Our goal was a band gap of 4.436 eV, within 0.040 eV, for Sc2AlGaO6 (R3). The question was which biaxial strain in the (0001) plane gave this, and we found out by calculation with PBEsol in CP2K. We could only run calculations at -1.2, 0, +1.2 and +2.4 %, so we limited the search to these settings.

As a starting point we chose +2.4 %. The result was 4.152 eV.

We had started at one end of the range, and the result there was already too low. Because no setting lay further out on that side, the search could only continue in the other direction. The next run used +1.2 % and returned 4.434 eV. This was within the tolerance, so the search stopped here.